Searching crystals that contain arsenic for a wanted band gap

The task is to find a crystal among 11 crystals that contain arsenic whose band gap is 2.648 eV. A deviation of 0.080 eV is allowed. We calculate one candidate after another with GLLB-SC in GPAW 26.7.0. Structure relaxation was done separately, with PBE. The table below lists the candidates with their known mean atomic mass.

```
candidate	mean atomic mass (u)
GaInAsP (R3m)	72.61
AlGa2As3 (I-4m2)	65.20
CaCd2As2 (P-3m1)	82.95
AlGaIn2As4 (Fmm2)	78.25
AlGaIn2As4 (Pmm2)	78.25
Al2AsP (Cm)	39.96
Al4SbAsP2 (Pmm2)	45.82
AlGa2As2P (Imm2)	57.87
B6As (R-3m)	19.97
AlGa4As5 (Cm)	68.05
BaGa2As2 (P2_1/c)	85.32
```

The choice is guided by earlier results for crystals that contain arsenic. In those, the mean atomic mass and the band gap mostly move in opposite directions. A higher mean atomic mass therefore points to a smaller band gap.

The first candidate is BaGa2As2. Its band gap comes out as 1.951 eV. This is too low. So we pick a crystal with a lower mean atomic mass: GaInAsP, with 72.61 u. It gives 0.608 eV. GaInAsP did not behave as the rule of thumb predicts. Its result moved away from the target. The mean atomic mass is only a rough guide. We go on. We are below the target. Next is Al2AsP, with a lower mean atomic mass of 39.96 u. Its result is 2.619 eV. The result is close enough to the target. This crystal is the answer.